Tuning the lattice parameter c of H4C5 (P2_1/c) by pressure

The aim is to find the pressure at which H4C5 (P2_1/c) has a lattice parameter c of 7.640 Å to within 0.020 Å. Each run is an r2SCAN+D3(BJ) calculation in the unnamed code. Runs are restricted to 0, 0.5, 1 and 1.5 GPa, with no intermediate settings possible.

We start at 0 GPa and obtain 7.978 Å.

The value so far is too high. Since pressure usually shortens the lattice parameters, the next run uses 1 GPa, which gives 7.737 Å.

A straight line through the last two results puts the target near 1.40 GPa. We run the nearest available setting, 1.5 GPa, and get 7.642 Å.

That matches the target of 7.640 Å within the tolerance, and the search stops here.